Screening of crystals of four elements for a target longitudinal speed of sound

A longitudinal speed of sound of 8.630 km/s, within 0.200 km/s, is the target for a search among 9 crystals of four elements. Each candidate is calculated in turn with PET-OMAD-S in UPET. Earlier calculations give the mean nearest-neighbour distance of every candidate, as listed in the following table.

| candidate | structure | mean nearest-neighbour distance (Å) |
|---|---|---|
| GaAg2BSe4 | I-4 | 2.2504 |
| Cd4TeSe2S | C2/m | 2.7592 |
| ScAlGa4N6 | P3m1 | 1.9467 |
| TaAl2BiO8 | P2 | 1.9107 |
| Cs2CdPbBr6 | P4/mmm | 3.0011 |
| Cu2HgSiTe4 | I-42m | 2.5852 |
| LiMgPdSn | F-43m | 2.7822 |
| WMoSi3Ge | Amm2 | 2.6035 |
| Si4GePbN8 | R3m | 1.8855 |

For crystals of four elements, earlier results indicate that the longitudinal speed of sound is mostly lower where the mean nearest-neighbour distance is larger. Candidates are chosen accordingly. A value of 3.758 km/s is calculated for the first candidate, Cd4TeSe2S. A smaller mean nearest-neighbour distance is sought because the last value is too low. The candidate Si4GePbN8 (1.8855 Å) is taken and gives 8.491 km/s. This result is close enough to 8.630 km/s, and the crystal is taken as the one sought. In total, two runs were made.